Finding the biaxial strain in the (0001) plane at which MgCd2O3 (P-3m1) reaches a given strain normal to the plane

At which biaxial strain in the (0001) plane does the strain normal to the plane of MgCd2O3 (P-3m1) reach −1.616 %, within 0.200 %? Calculations with MACE-MPA-0 in MACE answer this. The calculations are limited to -2, -1, +1 and +2 %.

At +1 %, the starting value is −0.785 %. Because a crystal that is stretched in a plane usually gets thinner across it, a result that is too high points to +2 %. That run gives −1.572 %. This lies close enough to the target of −1.616 %, and the search is complete after two runs.